For InN (rock salt), the aim is a minimum direct gap of 1.203 eV, within 0.010 eV, and the strain along [001] under uniaxial stress needed for it is sought through calculations with LDA in GPAW 26.7.0. Runs could be performed at -0.75, 0, +0.75 and +1.5 % and at no other settings.

To begin with, a run at 0 % gives 1.242 eV. With the result too high and no direction yet known, a second run is made at +0.75 %, giving 1.169 eV. No setting met the target. The neighbouring settings 0 % and +0.75 % bracket the target of 1.203 eV, but neither result falls within the tolerance. The closer of the two is +0.75 %, with 1.169 eV, and a straight line between the two results reaches the target at about +0.40 %.